I looked for the strain along [100] under uniaxial stress at which the density of Zr2HfTiN4 (Pmm2) comes to 8.455 g/cm³, within 0.006 g/cm³, using PBE in VASP. Runs are possible only at -1.5, -0.75, 0, +0.75 and +1.5 %.

Starting at 0 % gives 8.422 g/cm³. The value so far is too low. Since stretching a crystal usually lowers its density, the next run was −0.75 %, which gave 8.451 g/cm³. That is close enough to 8.455 g/cm³, so no further runs are needed.